The runs below search for the biaxial strain in the (001) plane that gives Mg3Zn5O8 (Pm) a mean nearest-neighbour distance of 1.945 Å, allowing 0.001 Å either way. They were done with PET-MAD-S 1.6 in UPET. Within this data set, results can only be looked up at -1, 0, +1 and +2 %.

The first run, at 0 %, gives 1.941 Å. Because stretching a crystal usually moves its atoms apart, a value that is too low tells us which side to search next. The next setting is +1 %, with a result of 1.946 Å. The result is within the tolerance, so the search stops here. Interpolated between the runs, the point where the value is exactly 1.945 Å lies at about +0.80 %.